I wanted to find the biaxial strain in the (010) plane at which Co3PtSi4 (Amm2) has a volume per atom of 12.05 Å³ (tolerance 0.01 Å³), so I ran MACE with MACE-MPA-0 at several settings. Runs are possible only at 0, +0.5, +1 and +1.5 %.

My first run, at 0 %, gave 12.00 Å³. The last result was too low, and since stretching a crystal usually gives it more volume, +0.5 % was the sensible next setting. That run gave 12.02 Å³. Still not far enough, so I pushed on to +1 %, which gave 12.05 Å³. This meets the target of 12.05 Å³ within the tolerance, and I ended the search after three runs.